It is to be found which of 15 crystals that contain molybdenum reaches a volume per atom of 10.2 Å³ to within 0.3 Å³. For this, PBEsol calculations in the unnamed plane-wave code are run on one candidate at a time. The table below lists the known mean atomic mass of each candidate.

```
candidate	structure	mean atomic mass (u)
Ta2HgMo	Heusler	164.61
WMoC	P2_12_12	97.27
TaV2MoC4	C2/m	53.35
TaV2MoGe2	P4mm	87.34
TiMoC2	P3m1	41.96
V3MoO8	C2/m	31.40
TaMo2N3	P-3m1	69.15
MoSi	WC type	62.02
WMoGe	I-4m2	117.47
Pd3Rh5Mo	Imm2	103.31
Pt9Mo	P-6m2	185.17
NiMo	CsCl type	77.32
WMo2	Cmcm	125.25
Ti2RuMo	P4/mmm	73.19
TaWMoAs3	R3	114.25
```

Earlier results for crystals that contain molybdenum show that those with a higher mean atomic mass mostly have a larger volume per atom. This trend is used to guide the choice of candidates.

A first calculation was made for Ta2HgMo, giving 17.4 Å³. The last result lies above the target, which points to a crystal with a lower mean atomic mass. TiMoC2, at 41.96 u, produces 11.5 Å³. That is too high, so the next candidate should have a lower mean atomic mass: V3MoO8, with a mean atomic mass of 31.40 u. It gives 10.0 Å³. The result matches the target, 10.2 Å³, and this crystal is accepted. The search is completed after three runs.